TiO2 (P2_1/c): vary thickness of a film with (001) faces until the electron affinity is 4.966 eV (tolerance 0.020 eV). Calculated with PBE using GPAW 26.7.0. Before the runs, all structures had been relaxed with PBEsol. Runs are available only at 4.9, 7.4, 9.9 and 12.3 Å.

The first calculation, at 7.4 Å, gives 4.868 eV.

Low by more than the tolerance. Second point at 12.3 Å: 5.027 eV.

The results at 7.4 Å and 12.3 Å enclose the target, so 9.9 Å is next. Result: 4.978 eV.

That meets the tolerance. No further runs needed.